The question is which of 11 crystals of space group I-4m2 that contain sulfur has an elastic constant C33 of 49 GPa, to within 2 GPa. To answer it, we calculate the elastic constant C33 candidate by candidate, using MACE-MPA-0 in MACE 0.3.16.

Before we start, it helps to look at the formation energy of each candidate. These values come from earlier calculations:

| candidate | formation energy (eV/atom) |
|---|---|
| Ga2CuPS2 | -0.52 |
| Hg3Te2S | -0.15 |
| MgZn4S5 | -0.93 |
| CdHg4S5 | -0.24 |
| Mg3Te2S | -1.04 |
| MgHg4S5 | -0.39 |
| ZrHfSi2S8 | -0.97 |
| Zn4CdS5 | -0.77 |
| Zn3Te2S | -0.55 |
| Cd3Te2S | -0.52 |
| Mg6ZnS7 | -1.33 |

To choose well, we use what earlier results show for crystals of space group I-4m2 that contain sulfur, namely that a higher formation energy mostly comes with a lower elastic constant C33.

1. First we calculate ZrHfSi2S8 and get an elastic constant C33 of 168 GPa.
2. Since the result is too high, the next candidate should have a higher formation energy. We take CdHg4S5 (-0.24 eV/atom) and get 58 GPa.
3. The linear estimate from the last two results is a formation energy of about -0.18 eV/atom. Among those left, Hg3Te2S is nearest at -0.15 eV/atom, and its result is 48 GPa.

This crystal matches the target of 49 GPa, so we are done after three runs.